To find a band gap of 4.83 eV, within 0.20 eV, among 12 crystals of space group R3m that contain oxygen, we calculate the band gap of single candidates in turn, with r2SCAN+rVV10 in VASP. The atomic positions and cell shapes come from an earlier relaxation with r2SCAN.

The following table gives the mean atomic mass of all candidates, known before the search begins.

```
candidate  mean atomic mass (u)
KClO3                     24.51
NbVCO                     42.96
SrZrO2                    52.71
FeSbO3                    45.12
WSiSn2O8                  48.11
Mg4Zn3O7                  28.95
TiNbPb2O6                 65.12
CsClO3                    43.27
ZrTiPb2O6                 64.95
TiSnPb2O6                 67.70
KBrO3                     33.40
NaCNO                     16.25
```

For crystals of space group R3m that contain oxygen, earlier results suggest that mean atomic mass and band gap mostly move in opposite directions. A candidate with a higher mean atomic mass is therefore likely to have a smaller band gap, and we choose accordingly.

The search opens with ZrTiPb2O6. Its band gap is 2.95 eV. The value lies below the target. Moving to a lower mean atomic mass, we calculate WSiSn2O8, whose mean atomic mass is 48.11 u, and get 2.24 eV. Contrary to the rule of thumb, WSiSn2O8 took us further from the target. The mean atomic mass is evidently not the only factor, so we carry on. We fall short of the target, so the next candidate is Mg4Zn3O7, with a lower mean atomic mass of 28.95 u. Its result is 3.01 eV. Too low, then, and so the next candidate should have a lower mean atomic mass. We take NaCNO (16.25 u) and find 4.90 eV. NaCNO meets the target with 4.90 eV, close enough to 4.83 eV, after four runs.